**Determination of the strain along [1-100] under uniaxial stress at which CuRhO2 (R-3m) attains a specified density**

The density of CuRhO2 (R-3m) is to be brought to 6.985 g/cm³, within 0.005 g/cm³, by adjusting the strain along [1-100] under uniaxial stress. Each run is a PBEsol calculation in GPAW. Calculations are available at the following settings only: -1.6, -0.8, 0, +0.8 and +1.6 %.

The initial run is made at 0 % and gives 7.032 g/cm³. Given that stretching a crystal usually lowers its density, a value that is too high points towards +0.8 %. The run at that setting gives 7.009 g/cm³. A straight line through the last two runs reaches the target at about +1.63 %. The nearest available setting, +1.6 %, gives 6.986 g/cm³. That result lies within the tolerance, and the search is complete.